At which pressure does the density of SrZrNi4P4 (C2/m) come to 6.397 g/cm³, within 0.020 g/cm³? The question is addressed by calculations with SevenNet-l3i5, carried out in SevenNet. Calculations are available only at 0, 3, 6 and 9 GPa, so the question can be answered only for these settings.

A first calculation is made at 0 GPa and gives 6.237 g/cm³.

It is known that pressure raises the density. With the current value too low, the search therefore continues at 3 GPa, where the result is 6.406 g/cm³.

That value is acceptable, and the search is complete.